Task: find the biaxial strain in the (0001) plane at which the volume per atom of CoNi3Si4 (R3) reaches 10.920 Å³, within 0.020 Å³. Calculations use MACE-MPA-0 in MACE 0.3.16. No settings other than -2, -1, 0, +1 and +2 % can be run.

At 0 %, the first calculation yields 11.049 Å³. Status: the value is too high. It is known that stretching a crystal usually gives it more volume. Setting -1 % lies on the side this indicates, and its result is 10.934 Å³. -1 % gives 10.934 Å³, which is within tolerance. The search is complete after two runs.